For VWSi2 (Pmm2), I searched for the biaxial strain in the (010) plane that gives a volume per atom of 13.93 Å³, within 0.02 Å³. The runs used r2SCAN+rVV10 in VASP. Any run would have to use one of 0, +1.2, +2.4 and +3.6 %.

The first run, at 0 %, gives 13.81 Å³. Right now the value is too low. Since stretching a crystal usually gives it more volume, I moved to +1.2 %. The value there is 13.93 Å³. This one is within the tolerance. The search is finished.